The task is to find the biaxial strain in the (0001) plane that puts the density of Y (hcp) at 4.709 g/cm³, with a tolerance of 0.005 g/cm³. We calculate with PBEsol, using the unnamed plane-wave code. The available settings are 0, +0.5, +1 and +1.5 %. There are no runs at any other setting.

First run, at +1.5 %: 4.607 g/cm³. Current value: too low. The physics says that stretching a crystal usually lowers its density, so the next setting is +0.5 %, and it yields 4.673 g/cm³. A linear estimate from the last two runs gives about -0.05 %. The closest available setting is 0 %, and it gives 4.706 g/cm³. Inside the tolerance. The search finishes after three runs.